Finding the biaxial strain in the (001) plane at which PdSeS (Pca2_1) reaches a target strain normal to the plane

Using rVV10 in VASP 6.6.1, we search for the biaxial strain in the (001) plane at which the strain normal to the plane of PdSeS (Pca2_1) equals −0.60 % to within 0.07 %. The calculations, however, can be carried out only at -1.5, -0.75, +0.75 and +1.5 %, so any answer has to come from among these settings.

At −1.5 %, the first calculation gives a value of 0.73 %. We know that a crystal that is stretched in a plane usually gets thinner across it. With the current value too high, this points us toward −0.75 %, and the run there gives 0.36 %.

By a linear estimate from the last two runs, the target should lie at about +1.20 %. The run at +1.5 %, the nearest setting available, gives −0.61 %. Since this is within the tolerance of the target, the search ends at this point.

To summarise the procedure, the table lists every run described so far, in the sequence in which it was performed.

| strain (%) | normal strain (%) |
|---|---|
| −1.5 | 0.73 |
| −0.75 | 0.36 |
| 1.5 | −0.61 |